This page records a search for the biaxial strain in its plane that gives MoS2 (single layer) a minimum direct gap of 1.806 eV, within 0.020 eV. All runs were made with PBE in CP2K 2026.2. No settings other than -1.6, -0.8, 0, +0.8 and +1.6 % are accessible for the runs.

A first run at 0 % gives 1.703 eV. Too low a value is found, but one run does not show the direction. A second run at +0.8 % gives 1.617 eV. From a straight line through the last two results, the target is expected near −0.96 %. The run is made at −0.8 % and gives 1.794 eV. Since the tolerance is satisfied, the search stops at this point, after three runs.